The target here is a change in volume per atom of -13.2 % for TiWS4 (Imma), accepted within 0.7 %. Runs at different values of the pressure are calculated with PET-MAD-S 1.6 in UPET 0.3.1 until one meets it. The set of settings for which runs can be carried out is fixed to 5, 10, 15 and 20 GPa.

Starting at 10 GPa, the calculation returns -11.8 %. This is above the target, and a single run does not show which way to move, so a second run is made at 5 GPa. It gives -7.2 %.

The result moved away from the target. The search therefore turns to the other side, at 15 GPa, which gives -15.1 %. The target of -13.2 % lies between the results for 10 GPa and 15 GPa, which are neighbouring settings, but neither result is within the tolerance. The closest is 10 GPa, with -11.8 %. A straight line between the two results reaches the target at about 12.1 GPa.